This memo tracks a search over 9 point defects in crystals that contain indium. Target substitution energy: 1.29 eV, within 0.10 eV. Runs use PBEsol in VASP, one crystal at a time. The table lists the change in volume per atom for each candidate, from earlier calculations.

| candidate | crystal structure | defect | change in volume (%) |
|---|---|---|---|
| InBSb2 | P-4m2 | Sn-doped, cell of 32 atoms | 0.5 |
| Ga2In4As5P | P3m1 | Si-doped, cell of 36 atoms | -0.3 |
| InAgAu | half-Heusler | Pb-doped, cell of 24 atoms | 0.9 |
| ScGa2InO6 | R3 | Cd-doped, cell of 40 atoms | 2.2 |
| Al2Ga2InAs5 | R3m | S-doped, cell of 30 atoms | 0.3 |
| In7Te10 | R32 | I-doped, cell of 34 atoms | 0.0 |
| YSc2InN4 | I4/mmm | C-doped, cell of 32 atoms | 0.6 |
| Sc3In2N5 | C2/m | Ca-doped, cell of 30 atoms | 1.5 |
| LiTi2InO6 | R3 | Al-doped, cell of 40 atoms | -2.8 |

In earlier results for point defects in crystals that contain indium, change in volume per atom and substitution energy mostly rise together. A larger change in volume per atom points to a higher substitution energy. The next candidate is picked on that basis. The first run is on C-doped YSc2InN4. It gives 3.66 eV. The result is above target. We move to a smaller change in volume per atom and pick Si-doped Ga2In4As5P (-0.3 %). Result: 1.33 eV. That matches the target of 1.29 eV. This is the crystal sought.